# Searching among crystals of space group Pnma for a given band gap

The search looks among 10 crystals of space group Pnma for one with a band gap of 4.27 eV, to within 0.10 eV. Candidates are calculated one after the other with PBE in VASP 6.6.1. The table below lists the formation energy of every candidate, taken from earlier calculations.

| candidate | formation energy (eV/atom) |
|---|---|
| HfNbP | -0.8374 |
| In2SiO5 | -1.9950 |
| TaTlS3 | -0.7925 |
| Al2O3 | -2.7418 |
| TaAsO5 | -2.0409 |
| TiNiSi | -0.8464 |
| HfNbSi | -0.7257 |
| LaInO3 | -2.5235 |
| PtSi | -0.6682 |
| NbTlS3 | -0.7555 |

Earlier results for crystals of space group Pnma show that those with a higher formation energy mostly have a smaller band gap. This guides the choice of the next candidate. For the first candidate, LaInO3, the result is 2.72 eV. To bring the value up, a crystal with a lower formation energy is chosen: Al2O3, at -2.7418 eV/atom. It gives 4.32 eV. This crystal is the one that was looked for, so the search ends after two runs.